## Matching a wanted maximum zone-centre phonon frequency without LO shift within crystals that contain zinc

We search 10 crystals that contain zinc for a maximum zone-centre phonon frequency without LO shift of 545.85 cm⁻¹, within 20.00 cm⁻¹. Each candidate is calculated in turn with MACE-MPA-0 in MACE.

Earlier calculations provide the volume per atom for each candidate, as listed in the table.

\begin{tabular}{lrr}
\hline
candidate & structure & volume per atom (Å³) \\
\hline
MgZn2Cd2S5 & C2/m & 18.62 \\
CaMgZnO3 & P3m1 & 14.25 \\
MgZnW2O8 & P2 & 11.56 \\
ZnPb2S3 & P3m1 & 29.49 \\
ZnCdSn4O10 & Amm2 & 14.10 \\
ZnNi3C & Pm-3m & 10.59 \\
Zr4Zn3SnO12 & Im-3 & 12.56 \\
MnZnSe2 & P-6m2 & 23.70 \\
ZnBeS2 & P3m1 & 17.34 \\
MgZn5O6 & R3 & 12.36 \\
\hline
\end{tabular}

Among crystals that contain zinc, earlier results link a larger volume per atom to a lower maximum zone-centre phonon frequency without LO shift in most cases. This guides the search. For ZnPb2S3, the first candidate, the maximum zone-centre phonon frequency without LO shift is 272.67 cm⁻¹. This is too low. So a crystal with a smaller volume per atom is next: MnZnSe2, with a volume per atom of 23.70 Å³. It gives 204.06 cm⁻¹. The calculation for MnZnSe2 moved away from the target. So the rule based on the volume per atom does not always hold. The search proceeds. Since the result is too low, ZnCdSn4O10 comes next. Its volume per atom of 14.10 Å³ is smaller. The calculation gives 688.97 cm⁻¹. From the last two results, a linear estimate gives a volume per atom of about 16.93 Å³. Among the remaining crystals, ZnBeS2 is nearest, at 17.34 Å³. The calculation gives 516.54 cm⁻¹. The value falls short of the target. A smaller volume per atom is called for. CaMgZnO3 has 14.25 Å³ and gives 546.59 cm⁻¹. This crystal meets the target of 545.85 cm⁻¹. No more candidates need testing.